The aim here is to find the biaxial strain in the (100) plane at which Hf2S3O (P2_1) has a density of 6.929 g/cm³, to within 0.008 g/cm³. The runs were done with PBE in GPAW. Calculations are available only at the following settings: -2.4, -1.6, -0.8 and 0 %.

Starting from 0 %, the first result is 6.782 g/cm³. The value so far is too low. Since stretching a crystal usually lowers its density, the next setting to try is -0.8 %, which gives 6.832 g/cm³.

A straight line through the last two runs reaches the target at about -2.35 %. The nearest available setting is -2.4 %, which gives 6.933 g/cm³. This is within the tolerance of the target, so the search stops here after three runs.